Selecting among crystals that contain lanthanum by their formation energy

The aim is to find, among 10 crystals that contain lanthanum, a crystal whose formation energy is -1.549 eV/atom to within 0.090 eV/atom. Candidates were calculated one after another using PBE in the unnamed code. Values of the volume per atom from earlier calculations are available for all candidates and are shown in the table.

```
candidate        structure  volume per atom (Å³)
La4MgS6O            P6_3mc                  22.5
LaScAlBiO6              R3                  13.6
La7Pt3              P6_3mc                  30.8
La2MgCdAg4          P4/mmm                  24.0
La5Pb3            P6_3/mcm                  35.6
LaPd3           Cu3Au type                  18.9
La2Ge             P6_3/mmc                  28.5
CaLaTa2O6            Fm-3m                  13.3
NaSrLaTi4PbO12       P-42m                  12.1
BaLaAgTeO6           F-43m                  15.0
```

For crystals that contain lanthanum, earlier results indicate that the formation energy is mostly higher where the volume per atom is larger. The choice of candidates follows this tendency.

Starting with La2MgCdAg4, the result is -0.281 eV/atom. The value lies above the target. LaScAlBiO6, whose volume per atom is smaller at 13.6 Å³, is therefore calculated next and gives -2.593 eV/atom. The last two results define a straight line. It reaches the target at a volume per atom of about 18.3 Å³. Among those left, LaPd3 is closest, at 18.9 Å³, and gives -0.794 eV/atom. Linear estimate from the last two results: a volume per atom of about 16.7 Å³. The closest remaining candidate is BaLaAgTeO6, at 15.0 Å³. It gives -1.756 eV/atom. With four runs completed, the search is closed without a result. The wanted crystal is expected to have a volume per atom somewhere between 15.0 Å³ and 18.9 Å³, according to the results and the rule followed throughout, and no untried candidate meets this condition. The closest value was -1.756 eV/atom, found for BaLaAgTeO6.